# How a crystal with a target minimum direct gap is picked out from crystals that contain silicon

The task is to find which of 14 crystals that contain silicon has a minimum direct gap of 7.5 eV, within 0.2 eV. For this, the minimum direct gap of one candidate after another is calculated with HSE03, using the unnamed code. The structures were not relaxed in these calculations. They had already been relaxed with PBEsol. Before the search is started, the mean atomic mass is known for every candidate, as shown below.

```
candidate,mean atomic mass (u)
Si2SnO6 (C222),30.10
Si3Ge3N8 (C2),29.59
Si4GeSn (P-1),50.61
SnSiO4 (Cmmm),35.13
Si3As4 (P31c),54.85
HfSi2O6 (C222),36.74
LaTaSi2O8 (I-4m2),42.00
TiSiO4 (Cmmm),23.32
SiGeO4 (Cmmm),27.45
TiSiC2 (P6_3mc),24.99
Sc2SiGeO7 (Cm),27.51
TiSi2O6 (C222),22.23
Si3Ge (R3m),39.22
Si3CO8 (C2),18.69
```

In earlier results for crystals that contain silicon, crystals with a higher mean atomic mass mostly showed a smaller minimum direct gap. Candidates are therefore picked with this trend in mind. To begin with, the minimum direct gap of TiSiO4 is calculated. It is 2.4 eV. The value is too low. The next candidate is therefore Si3CO8, whose mean atomic mass of 18.69 u is lower, and 7.6 eV is found for it. This result lies within the tolerance, and the search among the crystals is stopped here after two runs.